Candidates are taken from 15 crystals that contain silver and calculated one by one with GPAW 26.7.0 at the HSE06@PBE level, until one has a minimum direct gap within 0.1 eV of 1.9 eV. Structure relaxation was carried out with r2SCAN prior to the calculations reported here. The following table lists the known mean atomic mass of each candidate.

| candidate | mean atomic mass (u) |
|---|---|
| Ag2SO4 (Fddd) | 45 |
| Ag3AsS3 (R3c) | 71 |
| GaInAg2Se4 (I-4) | 90 |
| K2AgSbF6 (Fm-3m) | 42 |
| CdAg2HgAs2S6 (P1) | 73 |
| K2AgBiCl6 (Fm-3m) | 61 |
| Ag2SnBr6 (Fm-3m) | 90 |
| NaAgGeS3 (P2_1) | 50 |
| Cs2TaAgS4 (Fddd) | 85 |
| Mg2GaAgSe4 (Pmn2_1) | 68 |
| Mg2GaAgS4 (Pmn2_1) | 44 |
| K4AgAuBi2 (C2/m) | 110 |
| NaAgS (I4/mmm) | 54 |
| Ag6AsPS6 (R3) | 68 |
| Ag2GePbSe4 (Ama2) | 101 |

Trend used for selection, valid for crystals that contain silver: a higher mean atomic mass usually goes with a smaller minimum direct gap, according to earlier results.

Candidate 1: K4AgAuBi2, result 1.7 eV.

This is too low, so a crystal with a lower mean atomic mass is next: Ag2GePbSe4, with 101 u. It gives 1.9 eV.

The crystal sought has been found, after two runs.